**Searching crystals that contain sulfur for a target elastic constant C11**

Among 9 crystals that contain sulfur, we want the one whose elastic constant C11 lies within 3 GPa of 90 GPa. We calculate the elastic constant C11 for one candidate at a time with PET-OMat-S, using UPET. For each candidate we already have the volume per atom from previous calculations, as listed here:

| candidate | structure | volume per atom (Å³) |
|---|---|---|
| Ba2MgS3 | P-3m1 | 27.805 |
| Zn3Hg5SeS7 | P3m1 | 24.770 |
| Na6CS | P-6m2 | 21.871 |
| Cd3TeS2 | P3m1 | 29.332 |
| Ag8SeS3 | Pm-3m | 20.764 |
| AlInS3 | R3c | 19.926 |
| Cu5Se2S3 | R3m | 18.771 |
| Co2SeS | P-6m2 | 13.695 |
| Mg2Cd4SeS5 | P3m1 | 25.755 |

Among crystals that contain sulfur, a larger volume per atom has mostly gone with a lower elastic constant C11 in earlier results, and this guides which candidate to try next.

1. Starting with Zn3Hg5SeS7, we obtain 73 GPa.
2. Since the value is too low, the next choice is Na6CS, whose volume per atom of 21.871 Å³ is smaller. It yields 18 GPa.
3. The rule of thumb failed for Na6CS, whose result moved away from the target. Volume per atom is only part of the picture, and the search goes on. Since the value is too low, the next choice is Co2SeS, whose volume per atom of 13.695 Å³ is smaller. It yields 172 GPa.
4. The last two results, joined by a straight line, indicate a volume per atom of about 18.048 Å³. The next candidate is therefore Cu5Se2S3, whose volume per atom of 18.771 Å³ is closest, and the calculation gives 92 GPa.

This is close enough to the target, and the search among the candidates ends here after four runs.